Among 10 crystals of three elements, the search looks for a formation energy of -0.5050 eV/atom, allowing 0.0800 eV/atom. Each candidate is calculated separately with HSE06 in the unnamed code. Earlier calculations give the mean nearest-neighbour distance of each candidate:

```
candidate          mean nearest-neighbour distance (Å)
ZnMoO4 (P2/c)                                    1.837
Cu8Se3O (F-43m)                                  2.099
Ca3GaO (Pm-3m)                                   2.597
Al2NiCu (Heusler)                                2.525
NiPd2Sn (P4/mmm)                                 2.760
Sn4Se7S (R3m)                                    2.667
Cd4SeS3 (Pmm2)                                   2.562
TaGaO4 (P2/c)                                    1.927
TaV3O10 (P1)                                     1.716
Ti7TaC4 (R3m)                                    2.086
```

The search is guided by earlier results for crystals of three elements, in which a larger mean nearest-neighbour distance mostly came with a higher formation energy.

The calculation for TaGaO4 comes first and yields -2.5326 eV/atom. Below target, so the next candidate is NiPd2Sn, with a larger mean nearest-neighbour distance of 2.760 Å. It gives -0.4735 eV/atom. The crystal meets the criterion, so no further candidate is needed. Total: two runs.